The aim is to find the share of Ge replaced by Si at which the mean nearest-neighbour distance of TiCo6Ge6 (P6/mmm) reaches 2.382 Å, within 0.004 Å. This is determined from PBEsol calculations in Quantum ESPRESSO 7.5. No runs can be made at settings other than 0, 33.3, 50, 83.3 and 100 %.

At 0 %, the first calculation gives 2.414 Å. The first run used the setting at one end of the range. Its value was too high. Only settings on one side are left, so 50 % is next. It gives 2.373 Å.

Fitting a straight line to the last two results puts the target near 39 %. The run is made at 33.3 %, the nearest available setting, giving 2.384 Å. This meets the target within the tolerance. The search ends after three runs.

The table below lists all runs described above in the order they were performed.

```
share replaced (%)  mean nearest-neighbour distance (Å)
0                                                 2.414
50                                                2.373
33.3                                              2.384
```